The biaxial strain in the (0001) plane at which Ti4CrN5 (R-3m) reaches a given mean nearest-neighbour distance

The question here is what biaxial strain in the (0001) plane brings the mean nearest-neighbour distance of Ti4CrN5 (R-3m) to 2.108 Å, within 0.001 Å. Runs with SevenNet-0 in SevenNet are used to find it. Within this data set, results can only be looked up at 0, +0.5, +1 and +1.5 %.

Starting at 0 %, the calculation gives 2.102 Å. The current value is too low, and stretching a crystal usually moves its atoms apart. The search therefore moves to +0.5 %, which gives 2.105 Å.

The last two runs define a straight line that meets the target at about +1.00 %. The nearest setting available is +1 %, where the calculation gives 2.108 Å. This is within the tolerance, and the search ends after three runs.

For reference, every run mentioned so far is collected in the following table in the order it was carried out.

```
strain (%)  mean nearest-neighbour distance (Å)
0                                         2.102
0.5                                       2.105
1                                         2.108
```